**Finding the biaxial strain in the (010) plane at which Ti3Cr2N5 (C2/m) reaches a target volume per atom**

The question is at which biaxial strain in the (010) plane the volume per atom of Ti3Cr2N5 (C2/m) reaches 9.12 Å³, within 0.02 Å³. This can be answered with calculations using MACE-MPA-0 in MACE 0.3.16. Only the following settings can be run: -0.8, 0, +0.8 and +1.6 %.

I started at -0.8 %, which gives 8.91 Å³. So far the result is too low, and because stretching a crystal usually gives it more volume, the search moves to 0 %. That run gives 9.01 Å³.

A linear estimate based on the last two runs suggests +0.88 %. The closest setting is +0.8 %, and the calculation there gives 9.12 Å³. That is within tolerance of the target, so the search stops here.

Here are all the runs described above, in the order they were made:

| strain (%) | volume per atom (Å³) |
|---|---|
| -0.8 | 8.91 |
| 0 | 9.01 |
| 0.8 | 9.12 |